Candidates from 10 crystals of 5 elements are calculated one by one with PBEsol in VASP until one has a mean nearest-neighbour distance of 2.14 Å within 0.03 Å. The mean atomic mass of each candidate is already known:

| candidate | structure | mean atomic mass (u) |
|---|---|---|
| Cu4Hg2GeSnO8 | Amm2 | 60.9 |
| BaSr2TiMoO8 | R3m | 45.0 |
| Mg5ZnHg4Te6S4 | Pm | 94.2 |
| HfVNi4Pd2Ge4 | I4mm | 80.6 |
| SrZrRuPbO6 | Pmmm | 58.3 |
| KEuHfCrO6 | F-43m | 51.8 |
| Al4Cu4TeSe3S4 | P1 | 53.4 |
| SrMgHfTiO6 | Pmmm | 43.4 |
| Zr2HfTiSi4Ge4 | C2 | 67.6 |
| CdSnPbTe2Se | Cm | 128.7 |

Since earlier results for crystals of 5 elements show that a higher mean atomic mass mostly goes with a larger mean nearest-neighbour distance, the choice follows this trend.

First, HfVNi4Pd2Ge4 is calculated, giving 2.41 Å. A lower mean atomic mass should lower the result, so SrZrRuPbO6 (58.3 u) is calculated next, giving 2.15 Å. The search therefore ends here, with this crystal as the one sought.